Among 16 crystals of two elements, the task is to find one with a shear modulus of 98.8 GPa, within 3.0 GPa. Candidates were run with MACE-MPA-0 in MACE, one by one. The table lists the volume per atom of the candidates, as obtained in earlier calculations.

| candidate | structure | volume per atom (Å³) |
|---|---|---|
| ZrO2 | I4_1/amd | 15.0 |
| Ni3Pd | Pmmm | 12.1 |
| Ag3Pd | Cu3Au type | 17.2 |
| AlAg | P4/mmm | 16.8 |
| Nb3W4 | C2/m | 16.9 |
| Ge7Sn5 | Cm | 28.2 |
| Cu2Pt3 | P-3m1 | 15.4 |
| MgS | wurtzite | 23.2 |
| Si5Ge9 | R3m | 22.2 |
| Co3Cu | P-6m2 | 11.2 |
| HfCo | CsCl type | 15.6 |
| CrSn2 | P6_422 | 22.0 |
| Ru3O8 | Cmmm | 11.2 |
| Fe3Cu5 | P4mm | 12.0 |
| Ta8C5 | R-3m | 13.0 |
| Nb3Ni4 | I4/mmm | 14.1 |

Within crystals of two elements, the volume per atom and the shear modulus have mostly moved in opposite directions in earlier results: a larger volume per atom, a lower shear modulus. That helps decide where to look.

The first candidate is Nb3Ni4, whose shear modulus comes out at 56.8 GPa. Since the value is too low, the next candidate should have a smaller volume per atom. That is Ru3O8, at 11.2 Å³, and it yields 98.8 GPa. This crystal meets the target of 98.8 GPa and is the one we wanted. The search took two runs.